I wanted to find the biaxial strain in the (001) plane at which the minimum optical phonon frequency of NbSbO4 (Pna2_1) reaches 51.20 cm⁻¹, within 0.50 cm⁻¹, using PBEsol calculations in the unnamed code. I can only run calculations at the following settings: -1, -0.5, 0, +0.5 and +1 %.

The first run, at 0 %, gave 46.57 cm⁻¹.

The value is below the target. To find the direction, I tried -1 %, which gave 51.03 cm⁻¹.

The result lies within the tolerance of the target, so no further runs are needed.